Strain along [110] under uniaxial stress as a control parameter for the density of ZnIn2O4 (spinel)

At which strain along [110] under uniaxial stress does ZnIn2O4 (spinel) reach a density of 6.715 g/cm³, within 0.005 g/cm³? We determine this by PBEsol calculations with VASP 6.6.1. Each run must use one of the settings -2, -1, 0, +1 and +2 %. Other settings are not available.

At +2 %, the first calculation gives 6.642 g/cm³. Known from physics: stretching a crystal usually lowers its density. With the current value too low, the search moves to +1 % and obtains 6.665 g/cm³. The last two runs, joined by a straight line, point to roughly -1.2 %. At -1 %, the nearest setting available, the result is 6.714 g/cm³. Since this value is within the tolerance, we stop here, after three runs.

The table below lists every run described above, in the order in which it was made.

| strain (%) | density (g/cm³) |
|---|---|
| 2 | 6.642 |
| 1 | 6.665 |
| -1 | 6.714 |